**Locating the biaxial strain in its plane at which BN (single layer) reaches the wanted minimum optical phonon frequency**

We look for the biaxial strain in its plane that gives BN (single layer) a minimum optical phonon frequency of 894.64 cm⁻¹, to within 0.60 cm⁻¹, using Tersoff in LAMMPS. We can run the calculations only at 0, +0.8, +1.6 and +2.4 %.

The run at +0.8 % gives 887.61 cm⁻¹.

Below target, direction unknown. Second run at +2.4 %: 894.40 cm⁻¹.

The value is close enough to 894.64 cm⁻¹, so the search closes after two runs.